The task is to find the biaxial strain in the (100) plane at which TiNbO4 (Pmn2_1) has a volume per atom of 11.37 Å³, to within 0.03 Å³. The volume per atom is calculated with PBEsol in VASP. We are restricted to runs at -2.4, -1.2, 0, +1.2 and +2.4 %.

The first run, at 0 %, gives 11.01 Å³. It is known that stretching a crystal usually gives it more volume. Since the value so far is too low, this points the search toward +1.2 %, and that setting gives 11.18 Å³. A linear estimate based on the last two runs gives about +2.5 %. Running at the nearest setting, +2.4 %, yields 11.36 Å³. This is within the tolerance of the target, so the search ends here.